Searching films with (100) faces that contain boron for a given density of states near the Fermi level

In this exercise we search among 12 films with (100) faces that contain boron for one whose density of states near the Fermi level is 0.564 states/eV per atom within 0.020 states/eV per atom. Each candidate is calculated in turn with PBE in GPAW 26.7.0. The table below lists, for each candidate, the mean nearest-neighbour distance obtained in earlier calculations.

| candidate | crystal structure | film | mean nearest-neighbour distance (Å) |
|---|---|---|---|
| ScBN2(100) | C2/m | 10.1 Å | 1.6473 |
| W4BO(100) | I-4m2 | 8.7 Å | 2.1214 |
| Ta7Nb2B6(100) | – | 9 Å, Nb at the surface | 2.1698 |
| CoB(100) | – | 8 Å, Co at the surface | 1.9271 |
| FeCoB2(100) | Pmn2_1 | 7.5 Å | 1.9385 |
| Mn3BP2(100) | – | 8 Å, B at the surface | 2.1709 |
| Co2NiB3(100) | – | 8 Å, Ni at the surface | 1.9273 |
| FeW2B2(100) | Immm | 7.9 Å | 2.0785 |
| CrFeBP(100) | Pmn2_1 | 3.4 Å | 2.0560 |
| YB4(100) | P4/mbm | 3.5 Å | 1.8203 |
| MnCrB8(100) | C2/m | 5.4 Å | 1.7588 |
| Ir2B3(100) | C2/m | 5.2 Å | 1.9638 |

Among films with (100) faces that contain boron, earlier results show that a larger mean nearest-neighbour distance mostly goes with a higher density of states near the Fermi level. This trend helps us decide which candidate to try next. Beginning with Mn3BP2(100), we find 0.668 states/eV per atom. The value lies above the target, so the next candidate should have a smaller mean nearest-neighbour distance. We take FeW2B2(100), with 2.0785 Å, and obtain 0.563 states/eV per atom. This crystal is therefore the one we were looking for.